This entry follows a search among 11 crystals that contain manganese for a maximum lasting d-shell moment of 2.86 μB, to within 0.10 μB. Each candidate was calculated in turn with PBEsol+DMFT in w2dynamics. The geometries used here come from an earlier relaxation with PBEsol, not with the method that produced the tabulated values. The DMFT results are for the paramagnetic state at 600 K. For reference, here is the maximum instantaneous d-shell moment of every candidate, taken from previous calculations.

| candidate | structure | max. instantaneous moment of a d shell (μB) |
|---|---|---|
| MnAu4 | C2/m | 4.0 |
| Mn2C | I4/mcm | 2.0 |
| La2MgMnO6 | R-3 | 3.1 |
| MnCN2 | P-6m2 | 4.8 |
| Mn4Al5Ni | P4/mmm | 2.8 |
| MnRu | CsCl type | 3.3 |
| MnZn4Sn | R3m | 3.4 |
| Mn3FeRu12 | Im-3m | 2.5 |
| Mn2Fe3Co | P-3m1 | 2.6 |
| MnSi | P2_13 | 1.9 |
| Mn2CoPt | P4/mmm | 2.9 |

Among crystals that contain manganese, a larger maximum instantaneous d-shell moment has mostly gone with a larger maximum lasting d-shell moment in earlier results, and the search uses this. Starting with MnAu4, the calculated maximum lasting d-shell moment is 3.88 μB. The result lies above the target. We therefore moved to a smaller maximum instantaneous d-shell moment and tried MnRu (3.3 μB), which gives 3.00 μB. A linear estimate from the last two results points to a maximum instantaneous d-shell moment near 3.2 μB. The closest remaining candidate is La2MgMnO6, at 3.1 μB, which yields 2.91 μB. That settles it. This crystal is the one looked for, after three runs in total.